**Reaching a chosen change in volume per atom in V2AlC (P6_3/mmc) by adjusting the pressure**

We determine the pressure at which the change in volume per atom of V2AlC (P6_3/mmc) reaches −2.9 % within 0.2 %, using PBEsol calculations in the unnamed code. Runs are available at 3, 6, 9 and 12 GPa and at no intermediate values.

We start at 3 GPa and obtain −1.5 %. An initial calculation at the limit of the range gave a value above the target. Only settings in one direction are therefore left, and 9 GPa follows with −4.3 %. From a straight line through the two latest results, the target lies near 6.0 GPa. We use 6 GPa, the closest setting, and obtain −3.0 %. This value is within the tolerance, and the search stops here after three runs.